At which strain along [001] under uniaxial stress does the minimum direct gap of Al2InAs3 (Imm2) reach 0.98 eV, within 0.01 eV? To answer this, we ran PBEsol calculations in VASP. We only have calculations at -1, 0, +1 and +2 %, so those are the settings to choose from.

At +2 %, the first result is 0.93 eV.

At the end of the range, the first run gave a value that is too low. That leaves settings on one side only. Next is 0 %, which gives 1.03 eV.

The last two points, joined by a straight line, hit the target at about +1.0 %. At +1 %, the nearest setting on offer, the result is 0.98 eV.

This lands within the tolerance around the target of 0.98 eV, so no further runs are needed.